Using PBEsol in VASP, we searched for the pressure at which the lattice parameter a of Ti2HgN2 (P4mm) equalled 3.8039 Å within 0.0050 Å. The available settings were 0, 5, 10 and 15 GPa, and no calculations were made between or beyond them.

The search started with a run at 0 GPa, which gave 3.8814 Å. Given a value that was too high, and given that pressure usually shortens the lattice parameters, the search moved to 10 GPa. The calculation returned 3.8188 Å. The direction was right, though the step was too small. A run at 15 GPa, further along, gave 3.7937 Å. Between 10 GPa and 15 GPa there were no further settings to try. The target, 3.8039 Å, lay between their results, and both missed it by more than the tolerance. The closest result was 3.7937 Å, from 15 GPa. A linear interpolation reached the target at about 13.0 GPa.